## Matching a target density within crystals of space group P-6m2

Which of these 13 crystals of space group P-6m2 has a density of 3.3 g/cm³, within 0.2 g/cm³? I calculate the density one candidate at a time, with PBE+D3(BJ) in the unnamed plane-wave code. The mean atomic mass is known in advance for all candidates:

```
candidate  mean atomic mass (u)
InSe                       96.9
WSe2                      113.9
SiO2                       20.0
MoTe2                     117.0
BP                         20.9
Ti3Al                      42.6
CrO2                       28.0
SnSe                       98.8
MoS2                       53.4
Al2O3                      20.4
SnSe2                      92.2
CsTa2S4                    89.0
BN                         12.4
```

I rely on a trend seen in earlier results for crystals of space group P-6m2: a higher mean atomic mass usually means a higher density. MoS2 comes first. It gives 5.0 g/cm³. That is above the target. Next is Al2O3, with a lower mean atomic mass of 20.4 u. Result: 3.3 g/cm³. This is the crystal I was looking for.